Finding the share of Sn replaced by Zr that gave SrSnO3 (I4/mcm) a set volume per atom

Goal: a volume per atom of 14.179 Å³ (within 0.020 Å³) for SrSnO3 (I4/mcm), to be reached by adjusting the share of Sn replaced by Zr. All runs used PBE in the unnamed plane-wave code. Runs were possible only at 0, 25, 50, 75 and 100 %.

Started at 75 %. Result: 14.052 Å³. Too low. With only one point the direction was not known, so a second run followed at 50 %, giving 13.934 Å³.

The change went away from the target. Reversed to 100 %, which gave 14.169 Å³. This result was close enough to the target of 14.179 Å³, within the tolerance, and the search was finished.